# Finding the biaxial strain in the (11-20) plane at which SiGe (R-3m) reaches a chosen volume per atom

The task in this exercise is to find the biaxial strain in the (11-20) plane that brings the volume per atom of SiGe (R-3m) to 20.96 Å³, to within 0.02 Å³, using PBEsol as implemented in VASP 6.6.1. Calculations are available only at the following settings: -1.5, -1, -0.5 and 0 %.

The first run, at 0 %, gives 21.27 Å³. Recall that stretching a crystal usually gives it more volume. The value so far being too high, the next run takes -0.5 %, and the result is 21.10 Å³.

Fitting a straight line to the last two results puts the target at roughly -0.91 %. Running at -1 %, the nearest setting, gives 20.95 Å³. This is within the tolerance, so the search ends.